The question for this part of the work was which of 11 films with (11-20) faces that contain selenium reaches a density of states near the Fermi level of 0.712 states/eV per atom, within 0.020 states/eV per atom. We answered it with PBEsol calculations in Quantum ESPRESSO, one candidate after another. For each of the candidates, the mean nearest-neighbour distance is available from previous calculations, as shown below.

```
candidate         crystal structure                    film  mean nearest-neighbour distance (Å)
Zr2SeC(11-20)                  R-3m                   3.5 Å                               2.2447
Hf5Te2Se3(11-20)                  –  9 Å, Te at the surface                               2.6976
Hf5Se3O2(11-20)                   –   9 Å, O at the surface                               2.3889
KTiSe2(11-20)                   R3m                   7.5 Å                               2.6346
HfSe(11-20)                       –  9 Å, Se at the surface                               2.6529
NiSe(11-20)                     R3m                   4.9 Å                               2.3251
CoPtSeO(11-20)                  R3m                   4.6 Å                               1.9941
CdCuSe2(11-20)                  R3m                   8.0 Å                               2.3873
InAgSeS(11-20)                  R3m                   5.8 Å                               2.6070
PdTeSe(11-20)                  P3m1                   9.8 Å                               2.5102
LiNiSeS(11-20)                 P3m1                   3.5 Å                               2.2686
```

Since earlier work on films with (11-20) faces that contain selenium found that a larger mean nearest-neighbour distance usually accompanies a lower density of states near the Fermi level, the candidates were chosen with this in mind.

The first candidate was PdTeSe(11-20), whose density of states near the Fermi level came out as 0.336 states/eV per atom.

The result was too low. We therefore chose a candidate with a smaller mean nearest-neighbour distance, CoPtSeO(11-20) with 1.9941 Å, and obtained 0.931 states/eV per atom.

From a linear estimate based on the last two results we expected the target near a mean nearest-neighbour distance of 2.1841 Å, so we took Zr2SeC(11-20), the closest remaining candidate at 2.2447 Å, and obtained 0.821 states/eV per atom.

This is too high, so we turned next to a crystal with a larger mean nearest-neighbour distance, namely CdCuSe2(11-20), whose mean nearest-neighbour distance is 2.3873 Å. It gave 0.575 states/eV per atom.

A straight line through the last two results puts the target at a mean nearest-neighbour distance of about 2.3079 Å. Of the remaining candidates, NiSe(11-20) comes nearest with 2.3251 Å, and it gave 0.720 states/eV per atom.

The search therefore stopped with this crystal as the one being looked for.